Goal: the pressure at which Ba2Na2H3F3 (P-4m2) has a minimum direct gap of 3.774 eV, within 0.010 eV. Calculations with PBE+D3(BJ) in Quantum ESPRESSO. All structures had been relaxed with PBEsol before these calculations. The settings are limited to 0, 3, 6 and 12 GPa.

Run 1, at 0 GPa, gives 3.572 eV.
With the first run at an end of the range and its value too low, only one direction is left. Running 6 GPa gives 3.736 eV.
The last step helped but fell short, so 12 GPa is next, giving 3.802 eV.
No match. The target of 3.774 eV sits between the results for the adjacent settings 6 GPa and 12 GPa, both outside tolerance. 12 GPa is closest with 3.802 eV. A straight line between the two results meets the target at roughly 9.5 GPa.